Finding the biaxial strain in the (010) plane that gives TiW (Cmmm) the wanted maximum zone-centre phonon frequency without LO shift

To find out which biaxial strain in the (010) plane brought the maximum zone-centre phonon frequency without LO shift of TiW (Cmmm) to 237 cm⁻¹ (within 1 cm⁻¹), I did a series of calculations in VASP with PBE. I was limited to runs at -0.8, 0, +0.8 and +1.6 %, so no intermediate settings were tried.

I started at 0 %, which gave 231 cm⁻¹.

Too low, and one point was not enough to know the direction. A second run at +0.8 % gave 225 cm⁻¹.

From a linear estimate based on the last two runs, the target lay at about −0.80 %. I used −0.8 %, the nearest setting available, and got 237 cm⁻¹.

The result was within the tolerance, which ended the search after three runs.